### Finding the strain along [010] under uniaxial stress at which AlGaIn3As5 (Cm) has a desired uniaxial stress

Using the unnamed code with PBEsol, we searched for the strain along [010] under uniaxial stress that brought the uniaxial stress of AlGaIn3As5 (Cm) to 0.767 GPa, within a tolerance of 0.080 GPa. Only the settings -1, -0.5, +0.5 and +1 % were available for the calculations.

The search began at −0.5 %, which gave −0.425 GPa. The result was too low, so the next setting was taken on the side indicated by the relation that more stretching needs more tensile stress. +0.5 % was then calculated, giving 0.414 GPa. A linear estimate from the last two runs placed the target near +0.92 %. The run at +1 %, the closest available setting, yielded 0.819 GPa. The result was accordingly accepted as matching the target of 0.767 GPa, and the search was stopped.